# Tuning the volume per atom of Cd2SeS (P-4m2) by biaxial strain in the (001) plane

Which biaxial strain in the (001) plane gives Cd2SeS (P-4m2) a volume per atom of 26.05 Å³, within 0.04 Å³? Runs with PBEsol in GPAW are used to find it. Runs are available only at -3, -1.5, 0, +1.5 and +3 %.

Starting at 0 %, the calculation gives 26.25 Å³. The last result was too high. The next setting was chosen on the side indicated by a known effect. That effect is that stretching a crystal usually gives it more volume. With −3 %, the value is 25.76 Å³. A straight line through the last two runs reaches the target at about −1.2 %. The nearest available setting is −1.5 %. It gives 26.02 Å³. The search finished after three runs. The last result is within the tolerance.